Out of 12 crystals of space group Pm-3m, which one has a maximum zone-centre phonon frequency without LO shift of 449 cm⁻¹ within 20 cm⁻¹? Candidates are calculated one at a time with PBEsol in VASP to answer this.

Here are the values of bulk modulus for the candidates, all from earlier calculations:

| candidate | bulk modulus (GPa) |
|---|---|
| Sc3TlB | 81.88 |
| Sc3PbB | 84.87 |
| AlCo3C | 256.68 |
| Nb3VC4 | 318.09 |
| Sc4O | 84.65 |
| Mg3GaP | 45.27 |
| Y4O | 66.46 |
| Cu3SbTe4 | 72.27 |
| CaB6 | 153.20 |
| Lu3InP | 72.14 |
| Sr3PCl3 | 37.30 |
| Sr3CaSe4 | 46.90 |

Earlier results for crystals of space group Pm-3m show that those with a higher bulk modulus mostly have a higher maximum zone-centre phonon frequency without LO shift, which helps guide the choice of the next candidate.

For the first candidate, Nb3VC4, the calculated maximum zone-centre phonon frequency without LO shift is 629 cm⁻¹.

The result is too high, so a crystal whose bulk modulus is lower comes next. That is AlCo3C (256.68 GPa), which gives 685 cm⁻¹.

The result for AlCo3C moved away from the target, against the rule of thumb, so the bulk modulus is evidently not all that matters. The search continues regardless. As the result lies above the target, the search continues with Sc3PbB, where the bulk modulus is lower at 84.87 GPa, and obtains 479 cm⁻¹.

Following a linear estimate based on the last two results, a bulk modulus near 59.85 GPa should hit the target. Among the candidates left, Y4O (66.46 GPa) is nearest and gives 276 cm⁻¹.

A straight line through the last two results puts the target at a bulk modulus of about 82.15 GPa. Of the remaining candidates, Sc3TlB comes closest at 81.88 GPa, and it gives 463 cm⁻¹.

Since this meets the target value 449 cm⁻¹, the search is finished.